At what pressure does the band gap of BaSrO2 (P4/mmm) reach 1.921 eV, to within 0.020 eV? We answer this with calculations using PBEsol in Quantum ESPRESSO. We are restricted to the settings 0, 3, 6 and 12 GPa, and no other runs can be performed.

At 0 GPa, the starting point, the result is 2.061 eV.

The first run sat at the very edge of the available settings, and its value came out too high. That leaves only one direction in which to move, so the next run uses 3 GPa. The result is 1.934 eV.

Since this is close enough to the target of 1.921 eV, no further runs are needed.